For Zn2Sn2SbAs3 (C2) I look for the share of As replaced by P that brings the lattice parameter c to 7.184 Å within 0.010 Å. The runs are r2SCAN calculations done in VASP. For this question I am restricted to runs at 0, 33.3, 66.7, 83.3 and 100 %.

The first run, at 100 %, gives 7.114 Å.

I began at an extreme setting, and the value came out too low. That leaves the settings on a single side, and of these I take 83.3 % next. The result is 7.147 Å.

On a straight line through the last two runs the target lies at about 65 %, so I go to 66.7 %, the nearest setting on offer. It gives 7.180 Å.

This meets the target of 7.184 Å within the tolerance, so no further run is needed.